### GaInSbP (Pmm2): finding the right biaxial strain in the (001) plane for a target volume per atom

Take GaInSbP (Pmm2). Which biaxial strain in the (001) plane gives it a volume per atom of 27.57 Å³, to within 0.04 Å³? We'll find out by running PBE+D3(BJ) in GPAW. The choices are -1, 0, +1 and +2 %. Those are the only settings we can run.

Let's begin at 0 %. We get 27.04 Å³. Right now we are too low. Here is the physics: stretching a crystal usually gives it more volume. That points to +2 %. The result is 27.55 Å³. That is within the tolerance. We stop here.